The aim was to find the biaxial strain in its plane that brings the film height of Sb2TeSe2 (single layer) to 7.11 Å, within 0.02 Å. The calculations used PBE in GPAW 26.7.0. The calculations are limited to -1.5, 0, +1.5 and +3 %.

A first calculation at 0 % yielded 6.99 Å. Since one run alone gives no direction and the value was too low, a second run followed at +3 %. It yielded 6.79 Å.

The last two runs define a straight line that meets the target at roughly −1.8 %. The nearest setting we could use was −1.5 %, and it gave 7.10 Å. This lies within the tolerance of the target value. No further runs are needed.